Finding the pressure that gives Si6Ge7Pb2C (P3m1) a chosen lattice parameter c

The question here is at which pressure the lattice parameter c of Si6Ge7Pb2C (P3m1) reaches 26.321 Å, within 0.008 Å. I answered it with PBEsol calculations in the unnamed code. Results can be computed for 0, 0.5, 1 and 1.5 GPa, but not for any other setting.

A first run is made at 0 GPa. It gives 26.473 Å. So far the result is too high. Since pressure usually shortens the lattice parameters, the next setting should be 1 GPa. The run with 1 GPa gives 26.364 Å. Following a straight line through the last two points, the target lies near 1.39 GPa. The next run is therefore at 1.5 GPa. It gives 26.319 Å. The target of 26.321 Å is met within the tolerance. The search took three runs.